## The pressure that gives AlGa2In3N6 (Cm) a chosen mean nearest-neighbour distance

For AlGa2In3N6 (Cm), the mean nearest-neighbour distance depends on pressure. The aim is a value of 2.000 Å, within 0.002 Å. The calculations are done with rev-vdW-DF2 in CP2K. The settings at which a calculation may be performed are restricted to 0, 4, 8 and 12 GPa.

The first run is at 0 GPa. It gives 2.017 Å.

So far the result was too high. It is known that pressure usually brings the atoms closer together. That pointed to 8 GPa as the next setting. The run gave 1.985 Å.

Draw a straight line through the last two results. It meets the target near 4.3 GPa. The closest setting is 4 GPa, which gives 2.000 Å.

The target is 2.000 Å, and this is within the tolerance. We stop here.

The table below lists every run. The runs appear in the order in which they were made.

<table>
<tr><th>pressure (GPa)</th><th>mean nearest-neighbour distance (Å)</th></tr>
<tr><td>0</td><td>2.017</td></tr>
<tr><td>8</td><td>1.985</td></tr>
<tr><td>4</td><td>2.000</td></tr>
</table>